Target: a band gap of 5.668 eV for Mg2ZnO3 (Immm), within 0.010 eV. Setting: biaxial strain in the (010) plane. Method: PBE0@PBE in GPAW. Before these calculations, the crystal structures were relaxed with PBEsol. For this, the options are -2.4, -1.6, -0.8 and 0 %, with nothing outside that list.

First up is -2.4 %, giving 5.742 eV. Run one used an extreme setting, and its value was too high. That leaves settings on one side only, and -1.6 % comes next, giving 5.665 eV.

This result is within tolerance, and the search is done. For exactly 5.668 eV, interpolating between the runs gives a setting of about -1.631 %.